For BaZnSe2 (P3m1), I searched for the pressure that gives a volume per atom of 31.951 Å³ within 0.100 Å³, using calculations with PET-MAD-S 1.6 in UPET 0.3.1. My calculations are limited to the settings 0, 0.5, 1, 1.5 and 2 GPa.

I began with a run at 1 GPa, which gave 32.415 Å³. The value so far was too high. Since pressure lowers the volume per atom, I moved to 1.5 GPa, which gave 31.956 Å³. At 1.5 GPa I got 31.956 Å³, which meets the target, so the search ended here after two runs.